## AlAgSeS (R3m): search over biaxial strain in the (0001) plane for a target in-plane stress

Task: find the biaxial strain in the (0001) plane at which the in-plane stress of AlAgSeS (R3m) reached -1.30 GPa, within 0.30 GPa. Calculations were run with PBE in the unnamed plane-wave code. The runs were limited to -3, -1.5, +1.5 and +3 %. No other settings were possible.

The first run, at -3 %, gave -2.24 GPa. So far the result was too low. It is known that more stretching needs more tensile stress. On that basis -1.5 % was chosen next. It gave -1.21 GPa. That met the target within the tolerance. The search was closed after two runs.